**Finding a target electronic permittivity among crystals that contain potassium**

Which of 12 crystals that contain potassium has an electronic permittivity of 3.281, within 0.100? The electronic permittivity is calculated with PBEsol in VASP, one candidate at a time. Earlier calculations give the band gap for every candidate, as listed below.

```
candidate         band gap (eV)
RbKPtCl6 (F-43m)           1.75
K4ICl3 (Pm-3m)             4.52
KLi3I4 (Pm-3m)             3.61
KLaTi2O6 (I-42m)           1.95
K4I3Cl (Pm-3m)             4.04
KTaO3 (R-3)                4.51
CsKS3 (Cmc2_1)             1.39
CsK3F4 (Pm-3m)             5.01
KNaSe (P4/nmm)             2.00
K4Li4SeS3 (I4mm)           2.97
KLaZr2O6 (Fm-3m)           2.64
K2BrCl (C2/m)              4.53
```

To choose among the candidates, we use what earlier results for crystals that contain potassium show: a larger band gap mostly comes with a lower electronic permittivity.

The search starts with K4I3Cl, which gives 2.793. That is too low, so the next candidate has a smaller band gap: K4Li4SeS3, with 2.97 eV. It gives 3.845. A straight line through the last two results puts the target at a band gap of about 3.54 eV. Of the candidates left, KLi3I4 comes nearest (3.61 eV), and it gives 3.777. After three runs, the search ends without a match. The results so far and the rule that guided the search place the wanted crystal at a band gap between 3.61 eV and 4.04 eV, yet none of the untried candidates falls in that range. The closest result was that of K4I3Cl, at 2.793.